# Finding the pressure that gives Se (P3_221) a chosen lattice parameter a

Calculations in VASP with PBE+D3(BJ) are used here. They should find the pressure at which Se (P3_221) reaches a lattice parameter a of 3.832 Å, within 0.010 Å. Each run must use one of the listed settings. These are 0, 2, 4 and 6 GPa.

At 0 GPa, the first run gives 4.059 Å.
Here the result is too high. It is known that pressure usually shortens the lattice parameters. Following this, we try 2 GPa. It yields 3.920 Å.
Draw a straight line through the last two results. It hits the target at about 3.3 GPa. We run the nearest setting, 4 GPa, and get 3.832 Å.
That is close enough to 3.832 Å. The search stops after three runs.